# Tuning the minimum direct gap of NaS (P6_3/mmc) by pressure

For NaS (P6_3/mmc), we seek the pressure at which the minimum direct gap equals 1.152 eV within 0.006 eV, using optB88-vdW calculations in CP2K. For reference, the available settings are 0, 2, 4 and 6 GPa, and no others.

The search starts at 0 GPa, with a result of 1.103 eV.

Since the first run already used the outermost setting and fell short, only one side of the range is left to try. With 4 GPa, the value comes out at 1.191 eV.

A linear estimate from the last two runs puts the target near 2.2 GPa. The closest setting that can be used is 2 GPa, and it gives 1.153 eV.

This falls within the tolerance, so the search is complete.